## Screening crystals that contain selenium by Debye temperature

The aim is to identify, among 14 crystals that contain selenium, a crystal with a Debye temperature of 289.24 K within 5.00 K, calculating the Debye temperature of one candidate after another with rev-vdW-DF2 in CP2K. For each candidate, the table gives the mean atomic mass, which is known in advance.

| candidate | structure | mean atomic mass (u) |
|---|---|---|
| K3BaSe2Br | P4/mmm | 70.35 |
| Ga2Te2Se | R-3m | 94.72 |
| Sn2TeSe | P4/mmm | 111.00 |
| BaSe3 | P4/mbm | 93.56 |
| Hg2TeSe | R3m | 151.94 |
| ZnSe | zinc blende | 72.18 |
| Hg5Te4Se | I4/mmm | 159.23 |
| Cd2SeS | P-4m2 | 83.96 |
| Ge4SeS3 | R3m | 58.21 |
| Ge2TeSe | P4/mmm | 87.96 |
| K3BaSe2I | P4/mmm | 77.07 |
| Ge2SeS | R-3m | 64.07 |
| HfSe2 | Pa-3 | 112.14 |
| Cd5Te4Se | I4/mmm | 115.14 |

Earlier results for crystals that contain selenium point to a tendency for the Debye temperature to be lower when the mean atomic mass is higher, and the search makes use of this.

The crystal Sn2TeSe comes first, and its Debye temperature turns out to be 220.54 K.

To bring the result up, a crystal with a lower mean atomic mass is needed, and Cd2SeS, with a mean atomic mass of 83.96 u, gives 187.98 K.

The rule of thumb fails for Cd2SeS, whose result lies further from the target than before. Evidently the mean atomic mass is not the only factor, and the search proceeds. Since the result lies below the target, the next candidate should have a lower mean atomic mass. The crystal Ge4SeS3, with 58.21 u, gives 286.30 K.

The result lies within the allowed deviation from the target, and this crystal ends the search.